Runs with PBEsol in VASP are used to determine the biaxial strain in the (0001) plane at which Si5Ge2Sn3 (R3m) has a volume per atom of 23.237 Å³, within 0.060 Å³. Runs can be carried out at -4.5, -3, -1.5 and 0 %, and nowhere in between.

Starting at 0 %, the result is 24.381 Å³. At this stage the result is too high. It is known that stretching a crystal usually gives it more volume, so the search moved to −3 %, which gave 23.474 Å³.

Continuing in the same direction, the next run at −4.5 % gives 23.216 Å³. The result is within the tolerance, and no further runs are needed. By interpolation, a value of exactly 23.237 Å³ corresponds to about −4.38 %.